Finding the thickness of a film with (11-20) faces at which VN (WC type) reached a chosen mean nearest-neighbour distance

The question was at which thickness of a film with (11-20) faces VN (WC type) would have a mean nearest-neighbour distance of 2.001 Å, to within 0.002 Å. Calculations with PBE in GPAW were used to answer it. We were able to run the calculations at 4.1, 5.5, 6.9 and 8.2 Å and at no other settings.

The first run, at 6.9 Å, gave 1.992 Å. The value was below the target. Since one run could not show the direction, a second run was made at 5.5 Å, which gave 1.966 Å. The last step had moved the result away from the target, so the search turned to the other side. The run at 8.2 Å gave 2.001 Å. As this was close enough to 2.001 Å, the search was finished.